Our aim is to find the strain along [001] under uniaxial stress at which In2SbAs (P-4m2) has a volume per atom of 33.07 Å³, within 0.02 Å³. To this end we carry out a series of PBE calculations in Quantum ESPRESSO. The only settings at which we can run the calculation are -1.5, 0, +1.5 and +3 %.

Starting at 0 %, we obtain 32.92 Å³. To correct a value that is too low, we use the fact that stretching a crystal usually gives it more volume. It points to +1.5 % as the next setting, for which we find 33.07 Å³. This meets the target of 33.07 Å³ within the tolerance, which brings the search to an end.